### Search over biaxial strain in the (001) plane for a target mean nearest-neighbour distance of NiSe (rock salt)

The aim is to find the biaxial strain in the (001) plane at which NiSe (rock salt) has a mean nearest-neighbour distance of 2.4385 Å, within 0.0009 Å. Each run is a PBEsol calculation in GPAW 26.7.0. Calculations are limited to 0, +0.5, +1 and +1.5 %.

The search begins at 0 %, which gives 2.4509 Å. Too high at the extreme setting, so the next run moves inward. At +0.5 % the result is 2.4448 Å. A straight line through the last two runs reaches the target at about +1.02 %. The nearest available setting is +1 %, which gives 2.4387 Å. This is within the tolerance, and the search ends after three runs.